### Control of the density of LaHf3Bi5 (P-62m) through the pressure

Calculations with UPET at the PET-OMat-S level were used to find the pressure for which the density of LaHf3Bi5 (P-62m) lies within 0.050 g/cm³ of 8.094 g/cm³. I could run the calculations only at the following settings: 0, 1.5, 3 and 4.5 GPa.

A first run at 0 GPa resulted in 7.769 g/cm³.

It is known that pressure raises the density. Because the current value was too low, this pointed to 1.5 GPa as the next setting, and the run there gave 8.078 g/cm³.

Since this value lies within the tolerance, no further runs were needed, and the search took two runs in total.